At which biaxial strain in the (001) plane does the density of SrCl2 (fluorite) reach 3.23 g/cm³, within 0.01 g/cm³? Answered by LDA calculations in SIESTA 5.4.2. Only 0, +1, +2 and +3 % are available as settings.

First run at +1 %: 3.27 g/cm³.
Because stretching a crystal usually lowers its density and the current value is too high, +3 % is tried next. It gives 3.18 g/cm³.
The last two points, joined by a straight line, give about +1.9 %. Closest available is +2 %, giving 3.23 g/cm³.
This is within tolerance, and the search ends after three runs.